## Volume per atom of AlGa2Sb3 (C2/m) as a function of biaxial strain in the (001) plane

For AlGa2Sb3 (C2/m), which biaxial strain in the (001) plane gives a volume per atom of 23.006 Å³, within 0.060 Å³? Each run is a PBEsol calculation in VASP 6.6.1. Runs can be made only at -2, -1, 0, +1 and +2 %. Settings in between cannot be run.

The search begins at 0 %, with a result of 22.638 Å³. Because stretching a crystal usually gives it more volume and the current value is too low, the next setting to try is +2 %. This yields 23.304 Å³. A straight line through the last two runs reaches the target at about +1.1 %. The nearest available setting is +1 %. It gives 22.977 Å³. The target was 23.006 Å³. This result is within the tolerance, so the search ends.